Using PBEsol in VASP, runs at several settings of pressure are made until the density of NiRuSi4 (R-3m) lies within 0.010 g/cm³ of 5.713 g/cm³. Only the following settings are available: 0, 2.5, 5 and 10 GPa.

The first run, at 0 GPa, gives 5.416 g/cm³. Here the value is too low. It is known that pressure raises the density, so 5 GPa is chosen next. The run gives 5.572 g/cm³.

A straight line through the last two runs reaches the target at about 9.5 GPa. The nearest available setting is 10 GPa, which gives 5.713 g/cm³. Here the result meets the target of 5.713 g/cm³ within the tolerance, and the search is finished.